## Adjusting the thickness of a film with (100) faces to set the electron affinity of SiO2 (rutile)

The task here is to find the thickness of a film with (100) faces at which the electron affinity of SiO2 (rutile) comes to 3.996 eV, within 0.010 eV. We answer it by calculation with RPBE in Quantum ESPRESSO. The crystal structures had been relaxed beforehand with another method, PBE. For this question the available settings are 4.2, 6.4, 8.5 and 10.6 Å, and the answer must be drawn from among them.

A first calculation at 4.2 Å yields 4.098 eV. A value that is too high at the very edge of the range leaves only one side to search. Of the settings on that side, 8.5 Å comes next. It gives 3.906 eV. Since the target falls between the results at 4.2 Å and 8.5 Å, we choose 6.4 Å, which lies between them, and obtain 3.994 eV. This lies within the tolerance of the target, so the search ends after three runs.